Finding the pressure that gives Cs2SnCl6 (Fm-3m) a chosen lattice parameter a

Let's find the pressure at which the lattice parameter a of Cs2SnCl6 (Fm-3m) hits 10.23 Å, within 0.02 Å. We use the unnamed code with PBEsol for each run. The list of possible settings is short: 0, 0.5, 1 and 2 GPa. Nothing outside that list can be run.

First we try 0 GPa. The result is 10.36 Å. Here the physics tells us where to go: pressure usually shortens the lattice parameters. Our value is too high, so we step to 0.5 GPa and get 10.22 Å.

This result is close enough to the target of 10.23 Å, which ends the search. An interpolation between the runs suggests that exactly 10.23 Å is reached at about 0.464 GPa.